Tuning SrTe (rock salt) to a set longitudinal speed of sound through the share of Sr replaced by Pb

For SrTe (rock salt), the share of Sr replaced by Pb is changed until the longitudinal speed of sound comes to 3.230 km/s, within 0.050 km/s. Method: PBEsol. Program: Quantum ESPRESSO. Runs are available only at 0, 25, 75 and 100 %.

Run 1 at 25 % gives 3.380 km/s. This is above the target. To find the direction, a second run is made at 75 %. It gives 3.145 km/s. The search ends without a match. 25 % and 75 % are neighbours, and 3.230 km/s falls between their results. Neither is close enough. Closest: 75 % at 3.145 km/s. Linear interpolation puts the target near 57 %.